Adjusting strain along [0001] under uniaxial stress to obtain a given Fermi velocity for HfTaN2 (P-6m2)

Using Elk with PBE, I determine at which strain along [0001] under uniaxial stress the Fermi velocity of HfTaN2 (P-6m2) is 4.956 ×10⁵ m/s, to within 0.005 ×10⁵ m/s. The geometries had been relaxed with PBEsol before I ran these calculations. The protocol allows runs at 0, +0.5, +1 and +1.5 % and at no other settings.

I start at 0 %. The result is 4.917 ×10⁵ m/s. +1 % is my second choice: the first run sat at one end of the available settings and returned a value that was too low, so the remaining options all lie on one side. The run with +1 % gives 4.993 ×10⁵ m/s.

The linear estimate from the last two runs is about +0.51 %. The closest setting is +0.5 %. It gives 4.958 ×10⁵ m/s. That meets the target of 4.956 ×10⁵ m/s within the tolerance, and the search ends after three runs.